The task: find the pressure at which SnSeS (P3m1) has a band gap of 0.68 eV, to within 0.01 eV. Each run is a PBE+D3(BJ) calculation in VASP. Only the settings 0, 0.5, 1 and 1.5 GPa are available for runs.

At 1 GPa, the first result is 0.62 eV. This is below the target, but one point does not give a direction. A second run at 0 GPa gives 0.75 eV. A linear estimate from the last two runs points to about 0.54 GPa, so we run at 0.5 GPa, the closest setting, and get 0.68 eV. That is close enough to the target of 0.68 eV, and we are done after three runs.